In this exercise, we search 11 crystals of space group Pm for one with a mean nearest-neighbour distance of 2.7193 Å, to within 0.0400 Å. Each candidate is calculated separately with r2SCAN in VASP. Each candidate comes with a known mean atomic mass, shown in this table.

| candidate | mean atomic mass (u) |
|---|---|
| Hf2V2Si3Ge | 77.0 |
| TaNbS5 | 62.0 |
| Zn3Ag3Sn2 | 94.6 |
| GePbTe2 | 133.8 |
| Si8Ge3C5 | 31.4 |
| TiPdPt2Si4 | 82.1 |
| Si2Ge3SnPbC | 76.5 |
| Al4In6As2P7N | 58.9 |
| Nb2SbPO10 | 35.6 |
| ScGeSnSb3Te8 | 115.9 |
| AlGa4In3N8 | 47.6 |

We pick candidates with one trend in mind. In earlier results for crystals of space group Pm, a higher mean atomic mass mostly came with a larger mean nearest-neighbour distance.

1. First we calculate Al4In6As2P7N and obtain 2.3767 Å.
2. That is too low, so the next candidate should have a higher mean atomic mass: TiPdPt2Si4, with 82.1 u. It gives 2.4538 Å.
3. The value is too low, so we choose Zn3Ag3Sn2, which has a higher mean atomic mass of 94.6 u. The calculation gives 2.7361 Å.

That is close enough to the target of 2.7193 Å, so the search ends with this crystal after three runs.